## The strain along [010] under uniaxial stress at which Pt2Ir2WMo3 (Pmm2) reaches the target volume per atom

This search looks for the strain along [010] under uniaxial stress at which the volume per atom of Pt2Ir2WMo3 (Pmm2) equals 14.977 Å³, with a tolerance of 0.010 Å³. The calculations are done with PET-OMAD-S in UPET. Results can be obtained at 0, +1.2, +2.4 and +3.6 %, but not at intermediate settings.

Run one is made at +1.2 % and gives 14.814 Å³. So far the result is too low. It is known that stretching a crystal usually gives it more volume. The search therefore moves to +2.4 %, which gives 14.894 Å³.

A straight line through the last two runs reaches the target at about +3.6 %. The nearest available setting is +3.6 %, which gives 14.974 Å³. With the target at 14.977 Å³, the result falls within the tolerance. The search therefore stops.